### Which of the crystals of space group R3 has the wanted Debye temperature

Question: which of 14 crystals of space group R3 has a Debye temperature of 388 K, within 10 K? Method: CHGNet 0.3.0 in the chgnet package, one candidate per run.

The mean atomic mass is available for all candidates before the search. The list follows.

```
candidate   mean atomic mass (u)
BaZrFe2O6                   43.6
AgSn2SbO6                   56.3
Hf2AgSbO6                   68.3
Fe2RuBiO6                   51.8
Ti3WPb3O12                  60.1
WSi3Pb3O12                  56.9
FeRuBi2O6                   67.1
CrFe3O6                     31.6
Mg2TaMoO6                   42.2
La2TiBiO6                   63.1
Ti2FeNiO6                   30.6
Ti2CoNiO6                   30.9
ZrFe2PbO6                   50.6
ScFe3O6                     30.8
```

Among crystals of space group R3, those with a higher mean atomic mass mostly have a lower Debye temperature. The search uses this as a guide.

1. The search starts with Ti2FeNiO6. The result is 463 K.
2. Too high. Mg2TaMoO6 is chosen next for its higher mean atomic mass of 42.2 u. The result is 425 K.
3. By a straight line through the last two results, the target lies at a mean atomic mass of about 53.5 u. Among those not yet calculated, Fe2RuBiO6 is closest, with 51.8 u. Its result is 295 K.
4. A linear estimate from the last two results gives a mean atomic mass of about 44.9 u. The closest remaining candidate is BaZrFe2O6, at 43.6 u. The result is 353 K.

This search ends with no crystal found. It used four runs. The wanted mean atomic mass is expected between 42.2 u and 43.6 u, based on the results and the search rule. The candidates not yet computed all fall outside that range. The best result is 353 K, obtained for BaZrFe2O6.